Dependence of the density of SiO2 (C222_1) on the strain along [001] under uniaxial stress

At what strain along [001] under uniaxial stress does the density of SiO2 (C222_1) come to 2.16 g/cm³, within 0.01 g/cm³? To find out, calculations were run with BKS in LAMMPS 22 Jul 2025. Calculations are available only at the settings 0, +1, +2 and +3 %.

The search begins at 0 %, where the result is 2.25 g/cm³. The value so far is too high. Since stretching a crystal usually lowers its density, the next run used +2 %, which gave 2.19 g/cm³.

A linear estimate from the last two results places the target near +3.0 %. The closest setting that can be used is +3 %, and it yields 2.15 g/cm³. This is close enough to the target of 2.16 g/cm³, and the search stops.